Which of 10 crystals that contain bromine has an electronic permittivity of 3.1, within 0.2? I calculate the electronic permittivity with PBE+D3(BJ) in VASP, one candidate at a time.

From earlier calculations, I already have the band gap for every candidate:

```
candidate        band gap (eV)
Bi2IBrO2 (P4mm)           1.59
Ca2BrCl3 (P3m1)           4.94
BeIBr (Ima2)              4.46
CdBr2 (R-3m)              2.72
CaBr2 (rutile)            4.44
BeBrF (Ima2)              5.24
LiInBr4 (Cmmm)            1.51
ZrAsBr (P3m1)             1.33
ZrBrN (Pmmn)              1.81
Be2I3Br (Cm)              4.08
```

For crystals that contain bromine, a larger band gap has mostly gone with a lower electronic permittivity in earlier results, and this guided my choice.

BeBrF comes first, and its electronic permittivity is 2.4. Since the value is below the target, I choose Ca2BrCl3, whose band gap is smaller at 4.94 eV. Its result is 2.9. It matches the target of 3.1, so the search ends with this crystal.